# Picking one of the crystals that contain germanium by its band gap

Here the question is which crystal among 10 crystals that contain germanium reaches a band gap of 3.413 eV, within 0.100 eV. We calculate the band gap candidate by candidate with PBE in Quantum ESPRESSO. The crystal structures used here had been relaxed beforehand with LDA. The mean atomic mass of every candidate is known in advance and is given in the following table.

```
candidate	structure	mean atomic mass (u)
ZrTiSi3Ge	C2	49.3
GeBiSbTe4	I-4m2	130.5
ZrSi2GeN4O2	P1	30.8
Ti4Ge3C	P-43m	52.7
Hg2GeSe4	I-42m	112.8
ZrTiSiGe	Pm	60.0
Hg2GeSe4	I-4	112.8
ScTaGe2O6	Fm-3m	46.7
Ti2Ni2SiGe	Pmn2_1	52.3
SiGeN2O	Cm	28.9
```

We can guide the search with a trend seen in earlier results for crystals that contain germanium: where the mean atomic mass is higher, the band gap is mostly smaller.

We begin the search with Hg2GeSe4 (I-42m), obtaining a band gap of 0.516 eV. The result lies below the target. Following the rule of thumb, we pick a crystal whose mean atomic mass is lower, namely ScTaGe2O6 (46.7 u), and obtain 1.781 eV. Too low. A crystal with a lower mean atomic mass should bring us closer, so we try SiGeN2O with 28.9 u, which gives 3.798 eV. From the last two results, a linear estimate gives a mean atomic mass of roughly 32.3 u. Among the candidates left, ZrSi2GeN4O2 is nearest with 30.8 u. The result is 3.450 eV. This is the crystal we wanted, found after four runs.